Which of 13 crystals of space group Im-3m has a quasiparticle mass enhancement of 1.210, within 0.030? We calculate the quasiparticle mass enhancement for one candidate at a time, with PBEsol+DMFT in w2dynamics. Before these calculations, all structures had been relaxed with r2SCAN. The DMFT results are for the paramagnetic state at 600 K. The table shows the maximum instantaneous d-shell moment for each candidate. These values come from earlier calculations.

<table>
<tr><th>candidate</th><th>max. instantaneous moment of a d shell (μB)</th></tr>
<tr><td>Ta3NbAl12</td><td>1.722</td></tr>
<tr><td>Ga4NiIr3</td><td>0.973</td></tr>
<tr><td>V3Rh12Sb</td><td>1.857</td></tr>
<tr><td>Pd3Sn7</td><td>0.717</td></tr>
<tr><td>MnGa4</td><td>2.005</td></tr>
<tr><td>Ti3W5</td><td>1.596</td></tr>
<tr><td>V7Rh</td><td>1.904</td></tr>
<tr><td>Ga4CoIr3</td><td>1.433</td></tr>
<tr><td>VRh12Sb3</td><td>1.822</td></tr>
<tr><td>Hf3VCo4</td><td>2.415</td></tr>
<tr><td>Ti3NbAl12</td><td>1.728</td></tr>
<tr><td>InNi4Ge3</td><td>0.951</td></tr>
<tr><td>Ga4Co3Ir</td><td>1.394</td></tr>
</table>

Among crystals of space group Im-3m, a larger maximum instantaneous d-shell moment mostly goes with a larger quasiparticle mass enhancement. Earlier results show this. It guides our choice.

First we calculate Ti3NbAl12. Its quasiparticle mass enhancement is 1.121. Too low. We need a larger maximum instantaneous d-shell moment, so we take VRh12Sb3 (1.822 μB). It gives 1.161. This is too low. So we pick a crystal with a larger maximum instantaneous d-shell moment: V7Rh, with 1.904 μB. It gives 1.313. Too high. We need a smaller maximum instantaneous d-shell moment, so we take V3Rh12Sb (1.857 μB). It gives 1.189. This crystal meets the target of 1.210. The search ends after four runs.